The task is to find the pressure that brings the minimum direct gap of BaF2 (fluorite) to 7.02 eV, within 0.03 eV, with LAK calculations in VASP 6.6.1. Runs could be performed at 0, 2.5, 5, 7.5 and 10 GPa and at no other settings.

A first calculation at 7.5 GPa gives 7.54 eV. This is too high, and a single run does not show which way to go, so a second run is made at 2.5 GPa. It gives 7.23 eV. By a linear estimate from the last two runs, the target lies at about -0.9 GPa. The nearest setting, 0 GPa, yields 7.04 eV. The search thus ends after three runs, the target of 7.02 eV being met within the tolerance.